### Strain along [001] under uniaxial stress as a handle on the density of PtIrWMo (Pmm2)

In this exercise, the strain along [001] under uniaxial stress is varied until the density of PtIrWMo (Pmm2) lies within 0.02 g/cm³ of 18.42 g/cm³. The density is calculated with MACE-MPA-0 in MACE 0.3.16. You may choose from -2, -1, 0, +1 and +2 %, and no other settings are possible.

The first run, at 0 %, gives 18.34 g/cm³.

So far the result is too low, and it is known that stretching a crystal usually lowers its density. The search therefore continues with −1 % and obtains 18.42 g/cm³. Since this is within the tolerance, no further runs are needed. In total the search took two runs.